Among 13 crystals that contain strontium, one with a heat capacity at 300 K of 17.63 J/(K·mol of atoms) ± 0.30 J/(K·mol of atoms) is to be found. PET-OMAD-S calculations in UPET are made for one candidate at a time. From earlier calculations, the following values of volume per atom are available for the candidates:

```
candidate       structure  volume per atom (Å³)
Sr3Ca          Cu3Au type                  48.8
SrPb3S4             Pm-3m                  26.0
Ba3SrCl8            Pm-3m                  30.7
SrAl2H2             P-3m1                  16.0
SrSn                 Cmcm                  33.5
SrCa3Se4            Pm-3m                  26.5
Sr2Bi              I4/mmm                  37.8
BaSr3               Fm-3m                  52.9
SrZn2As2            P-3m1                  21.8
SrWS4              I4_1/a                  25.1
SrCuP            P6_3/mmc                  20.1
Ba2SrAl3Si3H3          R3                  19.7
Sr3SbN              Pm-3m                  27.0
```

For crystals that contain strontium, earlier results indicate that the heat capacity at 300 K is mostly higher when the volume per atom is larger. This trend was applied when selecting candidates.

The search is started with Sr3SbN. Its heat capacity at 300 K is found to be 23.61 J/(K·mol of atoms). The result is above the target. SrAl2H2, whose volume per atom is smaller (16.0 Å³), is calculated next, and 17.70 J/(K·mol of atoms) is obtained. The search is complete at this point. The crystal sought is this one, found after two runs.